Mean nearest-neighbour distance of MgW (Cmmm) as a function of biaxial strain in the (001) plane

The biaxial strain in the (001) plane is sought at which the mean nearest-neighbour distance of MgW (Cmmm) comes to 2.721 Å, to within 0.004 Å. Runs use SCAN with VASP 6.6.1. Calculations are available only at -1.5, -0.75, 0, +0.75 and +1.5 %.

Starting at 0 %, the run gives 2.680 Å.

The current result is too low, and stretching a crystal usually moves its atoms apart. The search therefore moves to +1.5 %. This gives 2.720 Å. The result meets the target of 2.721 Å within the tolerance. The search is complete.